Among 11 crystals of space group P3m1 that contain sulfur, one is sought whose longitudinal speed of sound equals 3.74 km/s within 0.07 km/s. Each candidate is calculated in turn with PBEsol in VASP 6.6.1.

From earlier calculations, the mean nearest-neighbour distance is known for every candidate. The values are shown below.

| candidate | mean nearest-neighbour distance (Å) |
|---|---|
| Cd5HgSe3S3 | 2.57 |
| MgCd2TeS2 | 2.56 |
| Zn3Cd3SeS5 | 2.38 |
| LaYS3 | 2.76 |
| Be2HgS3 | 2.15 |
| Cd3Hg3Se5S | 2.62 |
| CuSbS2 | 2.38 |
| Be3CdSeS3 | 2.14 |
| MgZnSeS | 2.38 |
| ZnCd2SeS2 | 2.44 |
| MgHg2Te2S | 2.64 |

Earlier results for crystals of space group P3m1 that contain sulfur show that those with a larger mean nearest-neighbour distance mostly have a lower longitudinal speed of sound. This guides the choice of candidates. The calculation for Be2HgS3, the first candidate, gives 5.07 km/s. The value exceeds the target. The next choice is ZnCd2SeS2, which has a larger mean nearest-neighbour distance of 2.44 Å, and the calculation gives 4.23 km/s. The last two results, joined by a straight line, indicate a mean nearest-neighbour distance of about 2.61 Å. The next candidate is therefore Cd3Hg3Se5S, whose mean nearest-neighbour distance of 2.62 Å is closest, and the calculation gives 3.27 km/s. A straight line through the last two results places the target at a mean nearest-neighbour distance of about 2.53 Å. Of the remaining candidates, MgCd2TeS2 comes nearest, with 2.56 Å, and it gives 3.98 km/s. From the last two results, a linear estimate puts the target at a mean nearest-neighbour distance of about 2.58 Å. The best match among the remaining candidates is Cd5HgSe3S3, with 2.57 Å. It gives 3.69 km/s. This is close enough to the target of 3.74 km/s, and the search among the crystals ends here.